Searching crystals that contain silicon for a wanted density

Which of 12 crystals that contain silicon has a density of 5.21 g/cm³, within 0.20 g/cm³? We calculate the density with r2SCAN in the unnamed code, one candidate at a time.

We start from the mean atomic mass of each candidate, which the table gives:

| candidate | structure | mean atomic mass (u) |
|---|---|---|
| Ti2V2Si4As3P | I4mm | 47.14 |
| Si6SnC | P-42m | 37.40 |
| Co3PtSi3Ge | Pm | 66.10 |
| TaVSi2P2 | P4mm | 58.34 |
| Ti2VSi2 | P4/mbm | 40.57 |
| Si2SnC3 | Cmc2_1 | 35.15 |
| SrSi2 | P4_332 | 47.93 |
| Co5Pd3Si8 | Cm | 52.41 |
| Ti3NbSi8 | Cm | 38.43 |
| TiSiO4 | P4_122 | 23.32 |
| Zn2SiGeSb4 | I-4 | 89.81 |
| TiPtSi2 | Pmmm | 74.78 |

Among crystals that contain silicon, a higher mean atomic mass mostly goes with a higher density, as earlier results show. The search uses this to choose its candidates.

We begin with Si6SnC and obtain 3.32 g/cm³. Too low, so we pick a crystal with a higher mean atomic mass, namely Co5Pd3Si8 at 52.41 u. It yields 6.85 g/cm³. From a straight line through the last two results, the target corresponds to a mean atomic mass of about 45.44 u. Of the crystals left, Ti2V2Si4As3P (47.14 u) fits best and returns 5.32 g/cm³. The crystal thus fulfils the condition, and the search ends after three runs.